We look for the share of Zn replaced by Mg that gives ZnO (rock salt) an electronic permittivity of 4.620, within 0.100. Each run is a PBE calculation in VASP. Runs were possible at a fixed set of settings only. These were 0, 25, 50, 75 and 100 %.

The first run is at 100 %. It gives 3.164. A value that is too low at an end of the range leaves just one direction to go. So the search moves to 75 %. This run gives 3.725. A linear estimate from the last two results points to about 35 %. We run the closest setting, 25 %, and get 4.916. Somewhere between 25 % and 75 % is the right setting. We test 50 % and get 4.309. The search ends without a match. The target of 4.620 lies between the results for 25 % and 50 %, two neighbouring settings. Neither result is within the tolerance. The closest is 25 %, with 4.916. A straight line between the two results reaches the target at about 37 %.